Setting the pressure to hit a target basal-plane Drude plasma energy for Sc (hcp)

To find the pressure that gives Sc (hcp) a basal-plane Drude plasma energy of 3.149 eV (within 0.010 eV), I ran Quantum ESPRESSO 7.5 with PBE at several settings. We can only run it at 0, 1.5, 3 and 4.5 GPa.

At 0 GPa, the result was 3.084 eV. The first run used a setting at one end of the range, and its value was too low. So only settings on one side are left. Next I tried 3 GPa. It gives 3.230 eV. A straight line through the two latest results hits the target near 1.3 GPa. The nearest setting is 1.5 GPa, and there the result was 3.155 eV. This lies within the tolerance of the target. The search took three runs.

This table sums up the runs above, in order.

```
pressure (GPa)  basal-plane Drude plasma energy (eV)
0                                              3.084
3                                              3.230
1.5                                            3.155
```